### Finding a crystal of the required transverse speed of sound among crystals that contain tantalum

Which of these 10 crystals that contain tantalum comes to a transverse speed of sound of 3.959 km/s within 0.050 km/s? Candidates are taken one at a time, with PBEsol calculations in the unnamed code. The mean atomic mass is available for all the candidates, as follows.

| candidate | structure | mean atomic mass (u) |
|---|---|---|
| Ta3MoN4 | P-6m2 | 87 |
| LaTaSiGeO8 | I-4m2 | 46 |
| TiTa | Cmmm | 114 |
| TaNb3P4 | R-3m | 73 |
| TaPdSi | P-62m | 105 |
| Ba2TaInO6 | P4/mmm | 67 |
| HfTa2NbC4 | C2/m | 85 |
| TaNb2N3 | R32 | 68 |
| HfTa2C3 | I4/mmm | 96 |
| Ta2Al3Ir | P6_3/mmc | 106 |

Previous results suggest that, for crystals that contain tantalum, the transverse speed of sound is mostly lower where the mean atomic mass is higher. Candidates are picked with this in mind.

The first candidate is TaNb2N3, and its transverse speed of sound comes out as 4.726 km/s.

Above target, hence a candidate with a higher mean atomic mass: Ta3MoN4, with 87 u, giving 4.025 km/s.

As the result is above the target, the next candidate should have a higher mean atomic mass. HfTa2C3, at 96 u, comes out at 3.983 km/s.

This crystal is the one sought, and the search ends.